Choosing the biaxial strain in the (100) plane that gives ZrPtSe4 (P2/c) a target volume per atom

Here is a search problem. For ZrPtSe4 (P2/c), at which biaxial strain in the (100) plane does the volume per atom come to 23.43 Å³ within 0.02 Å³? The runs use PET-MAD-S 1.6+D3(BJ) in UPET. Keep in mind that results can be obtained for -1, -0.5, 0, +0.5 and +1 % only, so those are the settings we can check.

At +1 %, the first calculation gives 23.69 Å³. The value so far is too high. Since stretching a crystal usually gives it more volume, the next setting should be 0 %. It gives 23.52 Å³.

Drawing a straight line through the last two points, we expect the target near -0.53 %. We run the closest setting, -0.5 %, and get 23.42 Å³. This is within the tolerance, so the search ends here.

To keep track of the steps, the following table gives each run in turn, starting with the first.

\begin{tabular}{lr}
\hline
strain (\%) & volume per atom (Å³) \\
\hline
1 & 23.69 \\
0 & 23.52 \\
-0.5 & 23.42 \\
\hline
\end{tabular}